At what share of Al replaced by Ga does the mean nearest-neighbour distance of Al2PBr (single layer) reach 2.4569 Å, to within 0.0010 Å? We answer this with PBEsol calculations in VASP. Calculations are available only at 0, 25, 50, 75 and 100 %, so the answer has to be one of these settings.

Starting at 0 %, we find 2.4652 Å. The first run used a setting at the end of the available range, and its result was too high. Only settings on one side therefore remain, and the next to try is 50 %, which gives 2.4570 Å. Since this is within the tolerance of the target value, the search is complete after two runs.